The target here is a lattice parameter a of 5.56 Å for ZnS (zinc blende), accepted within 0.02 Å. Runs at different values of the share of Zn replaced by Cd are calculated with r2SCAN in the unnamed plane-wave code until one meets it. The set of settings for which runs can be carried out is fixed to 0, 25, 50, 75 and 100 %.

The first run, at 0 %, gives 5.39 Å.

With the first run at the edge of the available settings already too low, the search can only continue in one direction. It proceeds to 50 %, where the result is 5.63 Å.

The last two results define a straight line that reaches the target at about 35 %. Since the closest setting available is 25 %, the next run uses it and gives 5.51 Å.

No available setting meets the tolerance. The neighbouring settings 25 % and 50 % give results on either side of 5.56 Å, and of the two, 25 % comes closest with 5.51 Å. Interpolating linearly between them places the target near 35 %.